## Finding the biaxial strain in the (100) plane that gives MgZn7O8 (Cm) the wanted strain normal to the plane

This entry searches for the biaxial strain in the (100) plane at which the strain normal to the plane of MgZn7O8 (Cm) is -2.0 %, allowing 0.2 %. Rigid-ion Morse calculations in LAMMPS 22 Jul 2025 supply the values. For reference, the settings that can be run are -1.6, -0.8, +0.8 and +1.6 %. Values in between cannot be computed directly.

Starting at -0.8 %, the calculation gives 1.0 %.

The value so far is too high. Since a crystal that is stretched in a plane usually gets thinner across it, the next run moves to +1.6 %, which gives -1.9 %. This meets the target of -2.0 % within the tolerance, which ends the search.